# Finding a target effective hole mass among crystals that contain scandium

The aim was to find, among 11 crystals that contain scandium, one whose effective hole mass is 0.521 mₑ to within 0.080 mₑ. I used PBE in Quantum ESPRESSO 7.5 and calculated one candidate at a time. The crystal structures come from an earlier relaxation with PBEsol. The following table shows, for every candidate, the band gap known from earlier calculations.

```
candidate    structure  band gap (eV)
Sc3AlInN5         I4mm           0.38
LaScAl2O6        I-42m           3.15
YScGaN3           P3m1           0.81
Sc2BN3            P3m1           2.14
Sc3InN4           R-3m           0.67
ScTaO4           I-4m2           2.81
YScP2O8          I-4m2           4.37
Sc2AlGaInN5       C2/m           1.00
LuScO3            P3m1           3.76
ScAlN2              Pm           0.77
Sc4AlGaN6           Cm           0.94
```

I relied on a trend seen in earlier results for crystals that contain scandium: where the band gap is larger, the effective hole mass is mostly larger as well.

1. A first run for YScGaN3 gives 0.657 mₑ.
2. Since the result is too high, the next candidate has a smaller band gap. I chose Sc3InN4 (0.67 eV), which gives 0.405 mₑ.
3. That is too low, so I turned next to a crystal with a larger band gap: ScAlN2, whose band gap is 0.77 eV. It gives 0.470 mₑ.

I therefore take this crystal as the answer to the search, after three runs in total.